Searching crystals of two elements for a given mean nearest-neighbour distance

Using SevenNet-l3i5+D3(BJ) in SevenNet, we go through 15 crystals of two elements one at a time, looking for a mean nearest-neighbour distance of 3.2607 Å within 0.0700 Å. Each candidate's mean atomic mass is known in advance, and the table lists it.

| candidate | structure | mean atomic mass (u) |
|---|---|---|
| InSb | wurtzite | 118.3 |
| CO2 | P3_221 | 14.7 |
| PbI2 | CdI2 type | 153.7 |
| MgO | P4_2/mnm | 20.2 |
| LiN3 | R-3m | 12.2 |
| InTe | P-6m2 | 121.2 |
| GaP | wurtzite | 50.3 |
| InSe | R3m | 96.9 |
| CaF2 | Pnma | 26.0 |
| Sb2S3 | Pnma | 67.9 |
| ZnO | rock salt | 40.7 |
| K2Se | antifluorite | 52.4 |
| H2O | Cmc2_1 | 6.0 |
| CdS | rock salt | 72.2 |
| BeSe | P-3m1 | 44.0 |

For crystals of two elements, earlier results suggest a simple rule: a higher mean atomic mass mostly means a larger mean nearest-neighbour distance. We follow it here.

The first candidate, MgO, comes out at 1.9568 Å. Since the result is below the target, we pick InSb, with a higher mean atomic mass of 118.3 u. Result: 2.8346 Å. Below the target, so we choose PbI2, whose mean atomic mass of 153.7 u is higher, and obtain 3.2396 Å. This crystal meets the target, and we stop after three runs.